# Finding a crystal with a specified formation energy among crystals of three elements

Which of 15 crystals of three elements has a formation energy of −3.027 eV/atom, within 0.100 eV/atom? This was determined by calculating the formation energy of one candidate at a time in VASP 6.6.1 with PBEsol. From earlier calculations, mean nearest-neighbour distance is available for every candidate and is given in the table below.

| candidate | structure | mean nearest-neighbour distance (Å) |
|---|---|---|
| Fe3PdPt3 | R3 | 2.628 |
| Li4AgF5 | C2/m | 1.996 |
| Ge5Se4S | Immm | 2.740 |
| Al6Pt3Ir | P3m1 | 2.508 |
| Sc5GaN6 | C2/m | 2.203 |
| GaAuS2 | R-3m | 2.315 |
| Hg2SnSe4 | I-4 | 2.598 |
| CdAg2Sn | F-43m | 2.955 |
| LiInF4 | Pbcn | 2.012 |
| TiSnO3 | P4mm | 1.953 |
| ZrSiO4 | Ima2 | 1.728 |
| MnBe2Co | Heusler | 2.272 |
| Li2ZnAl | Heusler | 2.657 |
| BPO4 | C2 | 1.441 |
| Ru4Si3Ge | Pm | 2.441 |

For crystals of three elements, earlier results show that a larger mean nearest-neighbour distance mostly goes with a higher formation energy. This was used to guide the choice.

For CdAg2Sn, taken as the first candidate, 0.082 eV/atom is obtained. The value is too high. A candidate with a smaller mean nearest-neighbour distance, TiSnO3 at 1.953 Å, was calculated next and yields −2.392 eV/atom. A linear estimate from the last two results places the target near a mean nearest-neighbour distance of 1.696 Å. The closest remaining candidate is ZrSiO4, at 1.728 Å, which gives −3.002 eV/atom. With the target of −3.027 eV/atom matched within tolerance, the search ends at this crystal after three runs.